The question was at which biaxial strain in the (100) plane the density of YScSi2O7 (C2) reached 3.737 g/cm³, within 0.005 g/cm³. We answered it with PBEsol calculations in Quantum ESPRESSO 7.5. The available settings were -0.8, 0, +0.8 and +1.6 %. No others could be used.

The first run was at −0.8 %. It gave 3.805 g/cm³. We had a value that was too high. The physics was clear: stretching a crystal usually lowers its density. So 0 % came next. Its result was 3.768 g/cm³. From the last two runs, a straight line gave about +0.67 %. We took +0.8 %, the closest available. It gave 3.734 g/cm³. This lay within the tolerance of the target, so we stopped.